Picking a crystal from crystals that contain fluorine by its density

Which of these 11 crystals that contain fluorine has a density of 6.3 g/cm³, within 0.2 g/cm³? I calculated the density with PBE in VASP 6.6.1, one candidate at a time.

For each candidate the mean atomic mass is already known and given here.

```
candidate,mean atomic mass (u)
K2ClF (P4/mmm),33.2
Cu2AsF (P-4m2),55.3
SbHF2 (P4/mmm),40.2
Na2ScTe2F (Cmmm),60.9
AgF (rock salt),63.4
TaO2F (P4/mmm),58.0
CsInPb2F6 (R3),77.6
Ba3MgZn2B3O9F3 (R3),38.1
KScCd2F8 (Cm),38.4
MgF2 (P4_2/mnm),20.8
MgF2 (Imma),20.8
```

In earlier results for crystals that contain fluorine, the density is mostly higher when the mean atomic mass is higher. This trend guides the choice. I began with Ba3MgZn2B3O9F3 and got 4.5 g/cm³. To bring the value up I chose TaO2F, with a higher mean atomic mass (58.0 u). It gives 6.2 g/cm³. This is the crystal I was looking for, so the search ends here.